# Search over thickness of a hydrogen-capped film with (11-20) faces for the target minimum direct gap of Ge (P6_3/mmc)

This entry tracks a search for the thickness of a hydrogen-capped film with (11-20) faces that brings the minimum direct gap of Ge (P6_3/mmc) to 2.6 eV, within 0.1 eV, using r2SCAN calculations in GPAW 26.7.0. Calculations are available only at the following settings: 4, 6, 8 and 10 Å.

The search begins at 10 Å, which gives 1.6 eV. The first run sat at one end of the available settings and its value came out too low. That leaves only the settings on one side, so the next run uses 6 Å, which gives 2.6 eV. That is close enough to the target of 2.6 eV, and the search ends.